### Selecting from crystals of space group P4/mmm that contain gold by elastic constant C12

The candidates are 10 crystals of space group P4/mmm that contain gold. The goal is an elastic constant C12 of 117 GPa, within 4 GPa. Each candidate is calculated separately with PET-OMat-S in UPET. The table below gives the known formation energy of each candidate. The values are taken from earlier calculations.

| candidate | formation energy (eV/atom) |
|---|---|
| Zn2CoAu | -0.104 |
| AuPd2Sn | -0.374 |
| InCu2Au | -0.051 |
| Mn2NiAu | -0.034 |
| In4AuPd | -0.344 |
| Cs2InAuI6 | -0.931 |
| Rb2InAuI6 | -0.879 |
| InAu | -0.132 |
| InAu2Pd | -0.292 |
| K2InAuI6 | -0.843 |

In earlier results for crystals of space group P4/mmm that contain gold, the formation energy and the elastic constant C12 mostly rise together. Candidates with a higher formation energy are therefore expected to have a higher elastic constant C12. This guides the choice. The first candidate is In4AuPd. Its elastic constant C12 comes out as 37 GPa. The value falls short of the target. A crystal with a higher formation energy is chosen next: Mn2NiAu, at -0.034 eV/atom. It gives 118 GPa. This crystal is the one that was looked for. The search ends here.